The target was a defect formation energy of 6.209 eV, within 0.200 eV, among 11 oxygen vacancies. Each candidate was calculated separately with PBE in VASP 6.6.1.

The following table gives the maximum shift of a host atom of the candidates, as found in earlier calculations.

| candidate | crystal structure | defect | max. shift of a host atom (Å) |
|---|---|---|---|
| La3NbO7 | Cmcm | O vacancy (next to 2 Nb), cell of 43 atoms | 0.246 |
| Hf2GeSnO8 | Cmm2 | O vacancy (site 3 of 4), cell of 23 atoms | 0.427 |
| YScTa2O8 | P2 | O vacancy (next to 1 Sc, 1 Ta and 1 Y), cell of 23 atoms | 0.110 |
| NaLiCu2O4 | P-1 | O vacancy (4-fold site), cell of 23 atoms | 0.317 |
| SiO2 | Ima2 | O vacancy (site 3 of 3), cell of 35 atoms | 0.354 |
| LaCuTeO | P4/nmm | O vacancy, cell of 31 atoms | 0.082 |
| MgZnO2 | Cm | O vacancy (site 8 of 8), cell of 31 atoms | 0.263 |
| Mg2Zn3O5 | R3m | O vacancy (site 2 of 5), cell of 29 atoms | 0.285 |
| MgZn3O4 | Pmm2 | O vacancy (next to 2 Mg and 2 Zn), cell of 31 atoms | 0.247 |
| Li6ZnO4 | P4_2/nmc | O vacancy, cell of 43 atoms | 0.398 |
| LaYNb2O8 | C2 | O vacancy (site 1 of 4), cell of 23 atoms | 0.148 |

The choice of candidates followed earlier results for oxygen vacancies, in which a larger maximum shift of a host atom mostly came with a lower defect formation energy.

The O vacancy in NaLiCu2O4 was calculated first and gave 1.701 eV. The value lay below the target. The O vacancy in LaCuTeO, with a smaller maximum shift of a host atom of 0.082 Å, was calculated next and gave 6.243 eV. With this result, the crystal that had been sought was found after two runs.